The aim here is to find the biaxial strain in the (0001) plane that gives Ta2C (CdI2 type) a mean nearest-neighbour distance of 2.1473 Å within 0.0020 Å. All calculations were done with PBEsol in VASP 6.6.1. Only -3.6, -2.4, -1.2 and 0 % can be used as settings.

The first run, at 0 %, gives 2.1795 Å. I found the value to be too high. As stretching a crystal usually moves its atoms apart, the next setting to try was -2.4 %, and it gave 2.1584 Å.

Drawing a straight line through the two most recent results puts the target at roughly -3.7 %. The nearest setting I can use is -3.6 %. It gives 2.1484 Å. The value is within the tolerance, so the search was complete after three runs.

The table below lists all runs described above, in the order in which I carried them out.

```
strain (%)  mean nearest-neighbour distance (Å)
0                                        2.1795
-2.4                                     2.1584
-3.6                                     2.1484
```